The aim was to find the biaxial strain in the (11-20) plane at which the minimum direct gap of CaZnO2 (P3m1) reached 2.20 eV, within 0.01 eV. This was determined by calculations with r2SCAN in the unnamed code. Before these calculations, the structures were relaxed with LDA. Runs were possible only at the following settings: -4.5, -3, -1.5 and 0 %.

At -4.5 %, the initial calculation yielded 2.08 eV. Since the first run already lay at an end of the range and fell below the target, the remaining choices lay on a single side. The search moved to -3 %, where the result was 2.11 eV.

The last step had gone in the right direction but not far enough, so the next run was made further on, at -1.5 %. It gave 2.16 eV. From a linear estimate based on the last two runs, the target was expected at about -0.3 %. The next run, at 0 %, gave 2.20 eV. This met the target of 2.20 eV within the tolerance, and no further runs were made.